Search for a target minimum direct gap among crystals that contain indium

Among 10 crystals that contain indium, we searched for one with a minimum direct gap of 4.17 eV to within 0.10 eV. Each candidate was calculated in turn with r2SCAN+rVV10 as implemented in the unnamed code. The formation energy of each candidate is known from earlier calculations and is listed below.

```
candidate,formation energy (eV/atom)
InAuO2 (P6_3/mmc),-1.1986
ScInO3 (R-3),-2.8855
ScInCS (P3m1),-0.5302
In4Se3S (P3m1),-0.6744
GaInTe2 (P6_3mc),-0.4030
Sc6InN7 (C2/m),-1.9345
LiInS2 (I-42d),-1.1820
ScAlIn2O6 (P-6m2),-2.6983
In5As3P2 (R3m),-0.3513
Sc3InN4 (Pmmm),-1.6769
```

Among crystals that contain indium, a higher formation energy mostly goes with a smaller minimum direct gap, according to earlier results. We use this to guide the search. For the first candidate, InAuO2, the minimum direct gap came out as 1.39 eV. To raise the result, the next candidate needed a lower formation energy. ScInO3, with -2.8855 eV/atom, gave 4.11 eV. It is therefore the crystal that was looked for. The search required two runs.